We search for the biaxial strain in the (001) plane at which the volume per atom of PtIrSi2 (P2_1/m) equals 14.257 Å³ within 0.020 Å³, using PET-OMAD-S in UPET 0.3.1. Runs can only be done at -1.5, -0.75, 0, +0.75 and +1.5 %. Nothing in between is available.

The search begins at +0.75 %, with a result of 14.611 Å³. We know that stretching a crystal usually gives it more volume. With the value so far too high, the next setting to try is 0 %. It gives 14.494 Å³. From a linear estimate through the last two points, the target lies near −1.52 %. The closest available setting, −1.5 %, yields 14.260 Å³. This meets the tolerance, which ends the search after three runs.